Tuning Sn (diamond) to a target band gap by way of the thickness of a hydrogen-capped film with (110) faces

This search looks for the thickness of a hydrogen-capped film with (110) faces that brings the band gap of Sn (diamond) to 0.61 eV, within 0.05 eV, using LDA in CP2K. Calculations are available at 4.6, 6.9, 9.2 and 11.5 Å and at no other settings.

The first run, at 9.2 Å, gives 0.81 eV. Too high, with no direction known from one run. Second run at 11.5 Å: 0.59 eV. Target reached within the tolerance after two runs, so no further runs are needed.